This section finds the pressure that gives Pd4SiGe3 (Pm) a lattice parameter c of 6.160 Å. The tolerance is 0.009 Å. PET-MAD-S 1.6 calculations in UPET are used. Runs are possible only at 0, 5, 10 and 20 GPa.

The first run, at 20 GPa, gives 6.093 Å.

So far the value is too low. We know that pressure usually shortens the lattice parameters. The search therefore moves to 5 GPa and obtains 6.208 Å.

Drawing a straight line through the last two results gives about 11.3 GPa. At 10 GPa, the nearest setting, the result is 6.160 Å.

That is close enough to 6.160 Å. No further runs are needed.